Calculations with r2SCAN in VASP were used to find the strain along [010] under uniaxial stress at which TiNbSi4 (F222) attains a density of 5.00 g/cm³, within 0.01 g/cm³. Runs are restricted to the settings -3.6, -2.4, -1.2 and 0 %.

The search was begun at 0 %, where 4.90 g/cm³ was obtained. The result up to this point was too low. This, together with the fact that stretching a crystal usually lowers its density, led to −2.4 % being calculated next, and 5.00 g/cm³ was obtained. With this, the target was reached to within the tolerance after two runs in total.